This page records a search for the pressure that brings the volume per atom of Zn4SiGeSn2O12 (R3) to 10.226 Å³ (tolerance 0.020 Å³), using PBE in the unnamed code. Runs are possible at 0, 2.5, 5 and 10 GPa and at no other settings.

The first run, at 0 GPa, gives 10.487 Å³. The result so far is too high. Since pressure lowers the volume per atom, I moved to 5 GPa, which gives 10.224 Å³. This lies within the tolerance, which ends the search after two runs.